Which of 13 sheets that contain chlorine has an ionisation energy of 7.52 eV, within 0.07 eV? To find out, I calculated the ionisation energy with r2SCAN+D3(BJ) in GPAW for one candidate after another. Here are the candidates with their mean nearest-neighbour distance, as found in earlier calculations:

```
candidate	form	mean nearest-neighbour distance (Å)
CaMg2Cl6	single layer	2.5260
BiClO	single layer	2.5581
GaTeCl	2 layers	2.3399
CaZnCl4	single layer	2.5174
CaCdCl4	single layer	2.6618
YCl3	single layer	2.6403
CuCl2	single layer	2.2860
CdCl2	parallel, Cl over Cd	2.6376
TiCl3	2 layers	2.4173
MgCl2	2 layers	2.4982
Mg3ICl5	2 layers	2.5417
ZnCl2	single layer	2.4545
AlCl3	single layer	2.3242
```

In my earlier results for sheets that contain chlorine, those with a larger mean nearest-neighbour distance mostly also have a higher ionisation energy. I used this to guide the choice, but only within sheets that contain chlorine.

The search began with BiClO, which gave an ionisation energy of 7.69 eV. The value lies above the target, so I went on to Mg3ICl5, whose mean nearest-neighbour distance is smaller (2.5417 Å). It gave 7.52 eV. This crystal is the one I was looking for, so the search ends here.